Among 11 crystals of two elements, one with a degree of spin polarisation near the Fermi level of 99.8 % within 2.0 % is sought. The calculations use PBE in Quantum ESPRESSO, one candidate at a time. Each candidate's mean nearest-neighbour distance, taken from earlier calculations, appears in the following table.

```
candidate	mean nearest-neighbour distance (Å)
FeB (I4_1/amd)	1.968
MnCu3 (P4/mmm)	2.553
Ni3Cu (I4/mmm)	2.502
MnO2 (fluorite)	2.070
ZrCo (CsCl type)	2.764
Ni3Cu (Cmmm)	2.431
Co3Pd (R-3m)	2.503
FeAu7 (Im-3m)	2.830
Ni5Pd (P-6m2)	2.488
CrNi3 (R-3m)	2.490
FePb (P2_13)	2.782
```

For crystals of two elements, earlier results indicate that degree of spin polarisation near the Fermi level mostly falls where mean nearest-neighbour distance is larger. The search uses this to pick candidates.

A first calculation on Ni5Pd yields 82.2 %.

Too low. Next is Ni3Cu (Cmmm), whose mean nearest-neighbour distance of 2.431 Å is smaller, with a result of 68.8 %.

This moved away from the target. Clearly mean nearest-neighbour distance is not the only factor, as Ni3Cu (Cmmm) shows, and the search continues. Since the result is too low, MnO2 is chosen next for its smaller mean nearest-neighbour distance of 2.070 Å, and it gives 99.2 %.

Being within the tolerance, this crystal concludes the search.